**How to find the share of O replaced by S that gives LuYO3 (R32) a wanted lattice parameter a**

Here we search for the share of O replaced by S that gives LuYO3 (R32) a lattice parameter a of 5.917 Å, with a tolerance of 0.050 Å, by running PBE calculations in VASP 6.6.1. Runs are available at 0, 16.7, 50, 83.3 and 100 % and at no other settings.

Starting at 50 %, the calculation returns 6.330 Å. That is too high. With one run we cannot yet tell which way to go, so we try 100 % next and get 6.830 Å. The last step took us further from the target, so we try 16.7 %, on the other side. It gives 5.941 Å. That result is close enough to 5.917 Å, and we can stop.

It helps to collect all the runs in one place, so the table below gives them in the order they were made.

| share replaced (%) | a (Å) |
|---|---|
| 50 | 6.330 |
| 100 | 6.830 |
| 16.7 | 5.941 |